# Which of the crystals of three elements reaches the wanted formation energy

Among 10 crystals of three elements, the one with a formation energy of -0.64 eV/atom, within 0.09 eV/atom, was sought by calculating one candidate after another with PBEsol in SIESTA 5.4.2.

Known from earlier work, the mean nearest-neighbour distance of each candidate appears in the table below.

\begin{tabular}{lr}
\hline
candidate & mean nearest-neighbour distance (Å) \\
\hline
HfRuN2 (P-6m2) & 2.203 \\
Zn4TeSe3 (P-43m) & 2.494 \\
CaBe3O4 (P-62c) & 1.678 \\
AuPdSn2 (P-3m1) & 2.759 \\
LaAu2B2 (I4/mmm) & 2.290 \\
TaNbN2 (C2) & 2.199 \\
Zn4CdTe5 (R3m) & 2.636 \\
Li8HfO6 (R-3) & 1.940 \\
GaRu2P (P2\_1) & 2.351 \\
Ni3Sn2Sb2 (Cm) & 2.580 \\
\hline
\end{tabular}

The choice of candidates was guided by a trend seen earlier for crystals of three elements: where the mean nearest-neighbour distance is larger, the formation energy is mostly higher as well.

The first calculation, for TaNbN2, gives a formation energy of -1.57 eV/atom.

As the result falls short of the target, Zn4TeSe3, with a larger mean nearest-neighbour distance of 2.494 Å, is calculated next and gives -0.49 eV/atom.

Drawing a straight line through the last two points gives a mean nearest-neighbour distance of roughly 2.453 Å for the target, and the nearest remaining candidate, GaRu2P (2.351 Å), yields -0.46 eV/atom.

The result for GaRu2P moved away from the target, against the rule of thumb, so the mean nearest-neighbour distance is evidently not all that counts. The search goes on. Since the result lies above the target, the next candidate has a smaller mean nearest-neighbour distance. It is LaAu2B2, at 2.290 Å, and it gives -0.14 eV/atom.

The value for LaAu2B2 runs counter to the rule of thumb and moves away from the target, so the mean nearest-neighbour distance alone does not settle the matter, and the search continues. Being too high, the result leads to HfRuN2, a candidate with a smaller mean nearest-neighbour distance of 2.203 Å. Its calculation gives -0.59 eV/atom.

This is the crystal that was sought, and the search ends here.